Target mean nearest-neighbour distance for PdPt3Si4 (P-1): a search over strain along [100] under uniaxial stress

The aim of this search is to find the strain along [100] under uniaxial stress at which the mean nearest-neighbour distance of PdPt3Si4 (P-1) reaches 2.4119 Å, within 0.0008 Å. Each setting is checked by a calculation with HSE06 in the unnamed plane-wave code. The available settings are -4.5, -3, -1.5 and 0 %, and runs at any other setting are not possible.

The search begins at 0 %, where the calculation gives 2.4158 Å. It is known that stretching a crystal usually moves its atoms apart. With the value so far too high, the workflow continues on the side this indicates and calculates -1.5 %, which yields 2.4118 Å. With this, the target of 2.4119 Å is met within the tolerance, and no further runs are needed. The runs, when interpolated, put the setting for exactly 2.4119 Å at roughly -1.46 %.